On the pressure required for a given mean nearest-neighbour distance of ZnHgS2 (P3m1)

The aim was a mean nearest-neighbour distance of 2.3736 Å for ZnHgS2 (P3m1), to within 0.0020 Å, by adjusting the pressure. The calculations used PBEsol in Quantum ESPRESSO. Runs are possible at 0, 1, 2 and 3 GPa and at no other settings.

At 3 GPa, the calculation gives 2.3409 Å. Because pressure usually brings the atoms closer together, and the current value is too low, the appropriate next step is 1 GPa. The run there gives 2.3629 Å. Drawing a straight line through the two most recent points puts the target near 0.0 GPa, so the next run is at 0 GPa, the closest setting available, and it yields 2.3748 Å. This meets the target within the tolerance. The search is complete after three runs.